### Finding the biaxial strain in the (001) plane that gives Al3Co2CuRu2 (P2/m) a chosen mean nearest-neighbour distance

The task here is to find the biaxial strain in the (001) plane that brings the mean nearest-neighbour distance of Al3Co2CuRu2 (P2/m) to 2.5248 Å, with a tolerance of 0.0010 Å. The answer comes from calculations with SevenNet-0 using SevenNet. Calculations are available only at the following settings: -1.5, 0, +1.5 and +3 %.

The search begins at -1.5 %, where the result is 2.5090 Å. The value so far is too low. Since stretching a crystal usually moves its atoms apart, the next setting should lie on the side this indicates, so we try +1.5 %. It gives 2.5246 Å. The result lies within the tolerance, so no further runs are needed.